Finding the biaxial strain in the (001) plane that gives Ga2In4As3P3 (Cm) the right density

The aim here is to find the biaxial strain in the (001) plane at which the density of Ga2In4As3P3 (Cm) reaches 4.94 g/cm³, within 0.02 g/cm³. Calculations with PET-OMat-S+D3(BJ) in UPET provide the answer. Runs are available at -3, -1.5, 0, +1.5 and +3 % and at no other settings.

A first calculation at 0 % yields 5.05 g/cm³. It is known that stretching a crystal usually lowers its density. Since the value found so far is too high, the search shifts accordingly to +3 %, where the result is 4.85 g/cm³. A straight line through the last two runs reaches the target at about +1.6 %. The nearest available setting is +1.5 %, which gives 4.95 g/cm³. The result sits close enough to the target to count as a hit, and the search finishes after three runs.